The question is at which biaxial strain in the (0001) plane the density of Al2Ga2InSb5 (R3m) reaches 5.174 g/cm³, within 0.010 g/cm³. We answer it with PET-MAD-S 1.6 calculations in UPET. Keep in mind that the calculations are available at -2, -1, 0, +1 and +2 % and at no other settings.

A first calculation at -1 % returns 5.095 g/cm³. The current value is too low, and stretching a crystal usually lowers its density. This points to -2 % as the next setting. The run gives 5.171 g/cm³. This falls inside the tolerance, so no further runs are needed. In total the search took two runs.